Runs with PBE+D3 in SIESTA 5.4.2 are to find the pressure at which the lattice parameter c of Ga2In3AsP4 (R3m) is 49.61 Å, within 0.08 Å. Only 0, 2, 4 and 8 GPa are available as settings.

First run at 0 GPa: 50.50 Å. Pressure usually shortens the lattice parameters. With the value too high, this points to 2 GPa, which gives 50.03 Å. A straight line through the last two runs reaches the target near 3.8 GPa. The nearest available setting is 4 GPa, which gives 49.64 Å. This lies within tolerance. No further runs are needed.